# The density of states near the Fermi level of Sr3HfMn2O9 (P4/mmm) as a function of biaxial strain in the (001) plane, and where it hits the target

Target: a density of states near the Fermi level of 0.338 states/eV per atom for Sr3HfMn2O9 (P4/mmm), with a tolerance of 0.006 states/eV per atom. The setting to vary is the biaxial strain in the (001) plane, and the calculations use PBEsol in VASP 6.6.1. The settings available for the runs are -2.25, -1.5, -0.75 and 0 %, and no others.

At 0 %, the first result is 0.384 states/eV per atom.

The value from the first run, made at the extreme setting, is too high. With only one direction left, we take -0.75 % next. The result is 0.341 states/eV per atom. The result matches the target within the tolerance, so we stop here.